Here 16 crystals of space group R3 are screened for a Young's modulus of 81 GPa, within 7 GPa. The Young's modulus of each candidate is computed separately with SevenNet-l3i5+D3(BJ) in SevenNet 0.13.0. The mean nearest-neighbour distance of each candidate is known from earlier calculations. The following table lists these values.

```
candidate,mean nearest-neighbour distance (Å)
TiZn2PbO6,1.9754
ScAl2InO6,1.9281
ZrTiZn2O6,1.9685
ScAlGa2S6,2.3969
LiTaNbAgO6,1.9920
Sc2GaInO6,2.0307
Na2NbBiO6,2.0711
ScGaIn2O6,2.0420
La3ScO6,2.2130
ZnCdGe2O6,1.9407
AlGaIn2S6,2.4240
LaYI6,3.0397
Y2AlGa3In2O12,2.0289
Co4SiGe3,2.3411
Na2TaNbO6,2.0240
ScAlO3,1.9323
```

Earlier results for crystals of space group R3 point to a relation between mean nearest-neighbour distance and Young's modulus. A larger mean nearest-neighbour distance mostly comes with a lower Young's modulus. The search is guided by this relation.

The first candidate is Co4SiGe3. Its Young's modulus comes out as 184 GPa. Since the result is too high, LaYI6 is chosen next for its larger mean nearest-neighbour distance of 3.0397 Å. It yields 14 GPa. A result that is too low calls for a smaller mean nearest-neighbour distance. The candidate AlGaIn2S6 has 2.4240 Å. It yields 59 GPa. Since the result is too low, ScAlGa2S6 is chosen next for its smaller mean nearest-neighbour distance of 2.3969 Å. It yields 76 GPa. The result meets the target of 81 GPa within the tolerance. This crystal is the one sought, and the search ends after four runs.